The task is to find, among 9 crystals of space group I-42d, one with a band gap within 0.10 eV of 3.59 eV. Each candidate requires a separate G0W0@r2SCAN calculation in VASP. The atomic positions and cell shapes come from an earlier relaxation with r2SCAN. For every candidate the mean atomic mass is available in advance:

```json
[
  {"candidate": "BeGeAs2", "mean atomic mass (u)": 57.87},
  {"candidate": "ZnGeAs2", "mean atomic mass (u)": 71.96},
  {"candidate": "Ga2GeSe", "mean atomic mass (u)": 72.76},
  {"candidate": "LiInS2", "mean atomic mass (u)": 46.47},
  {"candidate": "NaInS2", "mean atomic mass (u)": 50.48},
  {"candidate": "Zn2SeS", "mean atomic mass (u)": 60.45},
  {"candidate": "LiAlSe2", "mean atomic mass (u)": 47.97},
  {"candidate": "LiAlS2", "mean atomic mass (u)": 24.51},
  {"candidate": "LiYS2", "mean atomic mass (u)": 39.99}
]
```

For crystals of space group I-42d, earlier results indicate that the band gap is mostly smaller where the mean atomic mass is higher. The search uses this as a guide.

LiAlSe2 is calculated first. Its band gap is 4.59 eV.

Since the value lies above the target, Zn2SeS is chosen for its higher mean atomic mass of 60.45 u. It yields 3.07 eV.

A straight line through the last two results puts the target at a mean atomic mass of about 56.18 u. Of the crystals left, BeGeAs2 comes nearest, with 57.87 u, and gives 1.38 eV.

For BeGeAs2 the value departs from the target against the expected trend. Factors other than the mean atomic mass evidently contribute, and the search proceeds. Since the value lies below the target, NaInS2 is chosen for its lower mean atomic mass of 50.48 u. It yields 3.64 eV.

The tolerance is met, and this crystal is the one looked for. The search took four runs.